Calculations with PBEsol in Quantum ESPRESSO 7.5 tell us at which pressure the volume per atom of PtSi4 (Ccce) equals 14.71 Å³ within 0.04 Å³. The available runs use 0, 2.5, 5 and 7.5 GPa, and nothing lies in between.

The first run, at 0 GPa, gives 15.07 Å³. So far the value is too high. We know that pressure lowers the volume per atom. This points to 5 GPa as the next setting, and it yields 14.61 Å³. Between 0 GPa and 5 GPa the value crosses the target, so we calculate at 2.5 GPa next and find 14.83 Å³. Since 14.71 Å³ falls between the results of the adjacent settings 2.5 GPa and 5 GPa, and both lie outside the tolerance, no setting succeeds. The nearest is 5 GPa with 14.61 Å³. A linear estimate puts the target at roughly 3.9 GPa.